For GaN (P4_2/mnm), we look for the share of Ga replaced by Al that gives a mean nearest-neighbour distance of 1.9148 Å within 0.0030 Å. Each run is a calculation with r2SCAN in the unnamed plane-wave code. Only the settings 0, 25, 50, 75 and 100 % can be used in the calculations.

A first calculation is made at 25 %. The result is 1.9032 Å. This lies below the target. A second run at 0 % is needed to establish the direction, and it gives 1.9161 Å. With 1.9161 Å at 0 %, the target is met. If one interpolates between the runs, the value 1.9148 Å itself corresponds to a setting of about 2.5 %.